# Choice of pressure to reach a specified lattice parameter a for Ti2SnPbO6 (P4/mmm)

Using VASP 6.6.1 with PBEsol, a series of runs is made to locate the pressure at which the lattice parameter a of Ti2SnPbO6 (P4/mmm) matches 3.8916 Å to within 0.0010 Å. The available runs are restricted to 0, 1.5, 3 and 4.5 GPa.

Starting at 0 GPa yields 3.9116 Å. It is known that pressure usually shortens the lattice parameters. With the present value too high, the search therefore moves to 3 GPa, which returns 3.8918 Å. The target is reached to within tolerance, and the search ends.